## Adjusting thickness of a film with (11-20) faces to reach a target band gap in Al2AsP (R3m)

For Al2AsP (R3m), we look for the thickness of a film with (11-20) faces that gives a band gap of 1.68 eV within 0.01 eV. The band gap is calculated with HSEsol, using VASP. The crystal structures were relaxed beforehand with a different method, PBEsol. Only the following settings can be used in a run: 3.9, 7.9, 11.8 and 15.8 Å.

Run 1 is at 7.9 Å and gives 1.86 eV.

This is too high. One run does not show which direction to go, so a second run is made at 3.9 Å. It gives 2.81 eV.

Since the result moved the wrong way, we change direction and run at 11.8 Å. The result is 1.70 eV.

The last step went the right way but not far enough. The next run is further on, at 15.8 Å. It gives 1.68 eV.

No further runs are needed, because this value is within the tolerance. In total, the search took four runs.

The table below lists all runs described above, in the order in which they were made.

```
thickness (Å)	band gap (eV)
7.9	1.86
3.9	2.81
11.8	1.70
15.8	1.68
```